The question was which of 16 crystals of four elements would give a Debye temperature of 714.17 K, with a tolerance of 20.00 K. Candidates were calculated one after the other with HISS in the unnamed plane-wave code. For each candidate, the volume per atom was available from previous calculations. These values are listed here.

| candidate | volume per atom (Å³) |
|---|---|
| HfZn2SiO6 (R3) | 9.835 |
| HfVSn2O8 (Immm) | 11.405 |
| HfMnIrGe (F-43m) | 14.530 |
| Zn2SiSnO6 (R3) | 9.598 |
| Ca6SiGeO2 (P4/mmm) | 20.779 |
| AlB3As2P2 (Fmm2) | 14.472 |
| LiGa2AgSe4 (I-4) | 23.899 |
| Al3BAs2P2 (Fmm2) | 18.893 |
| Sr2NiCuAs2 (P-6m2) | 21.861 |
| SiGeSn2O8 (I-4m2) | 10.711 |
| LuScV2O8 (I-4m2) | 12.101 |
| Zn2AlAuTe4 (I-42m) | 29.054 |
| TiMnIrGe (F-43m) | 13.114 |
| Ca2SiGeO6 (Fm-3m) | 9.565 |
| MgCu2SiSe4 (I-42m) | 22.035 |
| Al2Cu2SeS3 (C2) | 19.278 |

For crystals of four elements, earlier results had shown that the volume per atom and the Debye temperature mostly moved in opposite directions, with a larger volume per atom giving a lower Debye temperature. We relied on this when choosing. The search began with Ca2SiGeO6. Its Debye temperature was calculated as 894.06 K. Since the value was too high, the next candidate had a larger volume per atom. This was AlB3As2P2, with a volume per atom of 14.472 Å³, and it gave 721.95 K. This was the crystal we had been looking for, and the search ended there.